Calculations with MACE-MPA-0 in MACE are used to search 12 crystals of space group C2/m for a maximum zone-centre phonon frequency without LO shift of 186 cm⁻¹, within 20 cm⁻¹. One candidate is calculated at a time.

The candidates and their mean nearest-neighbour distance, as obtained in earlier calculations, are listed in the table below.

| candidate | mean nearest-neighbour distance (Å) |
|---|---|
| Al4GeO8 | 1.814 |
| MgZn2Cd2Te5 | 2.891 |
| Ti4CN3 | 2.115 |
| Y4AlN5 | 2.329 |
| V5WN6 | 2.071 |
| Sc5AlN6 | 2.195 |
| Co3Bi2P2 | 2.340 |
| ZrMo2N3 | 2.150 |
| Cu3Au5Sn8 | 2.731 |
| Fe4Ni | 2.475 |
| Sr2Sb2S3O2 | 2.350 |
| ThBaTe4 | 3.191 |

The selection relies on a trend seen in earlier results for crystals of space group C2/m: those with a larger mean nearest-neighbour distance mostly have a lower maximum zone-centre phonon frequency without LO shift.

For V5WN6, the first candidate, the calculated maximum zone-centre phonon frequency without LO shift is 453 cm⁻¹.

With the result too high, a candidate with a larger mean nearest-neighbour distance is selected, namely Fe4Ni at 2.475 Å. It yields 248 cm⁻¹.

Using a linear estimate from the last two results, the target corresponds to a mean nearest-neighbour distance of about 2.597 Å. Cu3Au5Sn8 is closest with 2.731 Å, and its calculation yields 178 cm⁻¹.

The crystal sought has thus been found after three runs.